# A target minimum direct gap among crystals that contain fluorine

Calculations with LDA in GPAW 26.7.0 are run on 11 crystals that contain fluorine in turn. The aim is a minimum direct gap of 5.364 eV. The tolerance is 0.100 eV. Before these calculations, the structures had been relaxed with PBE+D3(BJ).

The mean atomic mass of every candidate is already known and is listed below.

```json
[
  {"candidate": "LiSbNF", "structure": "R3m", "mean atomic mass (u)": 40.43},
  {"candidate": "AlOF", "structure": "Pmmn", "mean atomic mass (u)": 20.66},
  {"candidate": "LuCuH2F2", "structure": "R3m", "mean atomic mass (u)": 46.42},
  {"candidate": "HfTiF8", "structure": "P2", "mean atomic mass (u)": 37.83},
  {"candidate": "Ca2SnPbF8", "structure": "P4mm", "mean atomic mass (u)": 46.50},
  {"candidate": "SeF4", "structure": "P2_12_12_1", "mean atomic mass (u)": 30.99},
  {"candidate": "LiAsNF", "structure": "R3m", "mean atomic mass (u)": 28.72},
  {"candidate": "Ta2PtP3F3", "structure": "Cm", "mean atomic mass (u)": 78.54},
  {"candidate": "Ca2CdSnF8", "structure": "P4mm", "mean atomic mass (u)": 38.60},
  {"candidate": "LuAgH2F2", "structure": "R3m", "mean atomic mass (u)": 53.81},
  {"candidate": "Br2Cl3F3", "structure": "Cm", "mean atomic mass (u)": 40.39}
]
```

In earlier results for crystals that contain fluorine, the mean atomic mass and the minimum direct gap mostly move in opposite directions. Candidates with a higher mean atomic mass are therefore expected to have a smaller minimum direct gap. This guides the choice.

Candidate one is SeF4. It yields 4.061 eV. The target is higher than this result. The next choice is AlOF, whose mean atomic mass is lower, at 20.66 u. It gives 5.362 eV. This crystal is the one that was looked for. The search ends here.